### Finding the thickness of a film with (001) faces at which KSbS2 (C2/c) reaches a target band gap

The question addressed here is the thickness of a film with (001) faces needed for the band gap of KSbS2 (C2/c) to reach 2.12 eV within 0.01 eV. It is answered by HSE06@PBE calculations run in GPAW 26.7.0. Before these calculations, all structures were relaxed with PBE. Calculations are available only at 5.9, 8.9, 11.9 and 14.8 Å.

A first calculation at 8.9 Å yields 2.17 eV.
Since the result is too high and its dependence on the setting is not yet known, a second run follows at 14.8 Å. It yields 2.12 eV.
This lies within the tolerance, and the search ends after two runs.